## Which biaxial strain in the (0001) plane gives AlN (wurtzite) the mean nearest-neighbour distance I want

To find the biaxial strain in the (0001) plane at which the mean nearest-neighbour distance of AlN (wurtzite) comes to 1.9106 Å, give or take 0.0020 Å, I did a series of PET-OMAD-S runs in UPET. Runs are possible at -1.2, 0, +1.2 and +2.4 % and at no other settings.

At 0 % the result is 1.8918 Å. The result so far is too low. Since stretching a crystal usually moves its atoms apart, I moved to +2.4 %, which gives 1.9105 Å. This lies within the tolerance, which ends the search after two runs.